## Finding the shear strain between [001] and [110] that gives AlRu (CsCl type) the wanted maximum zone-centre phonon frequency without LO shift

I want to know at which shear strain between [001] and [110] the maximum zone-centre phonon frequency without LO shift of AlRu (CsCl type) comes to 327.2 cm⁻¹, within 2.0 cm⁻¹. To find out, I run optB88-vdW calculations in CP2K. The settings at which I am able to carry out runs are 0, +1.5, +3 and +4.5 %.

A run at 0 % comes first, and it yields 294.0 cm⁻¹.

Since I began at an extreme setting and the value was too low, every remaining candidate lies on one side of it. I therefore move to +3 % and obtain 315.9 cm⁻¹.

The linear estimate from the last two runs puts the target at about +4.5 %. The nearest setting I can use is +4.5 %, and there I get 327.1 cm⁻¹.

That meets the tolerance, and the search is complete.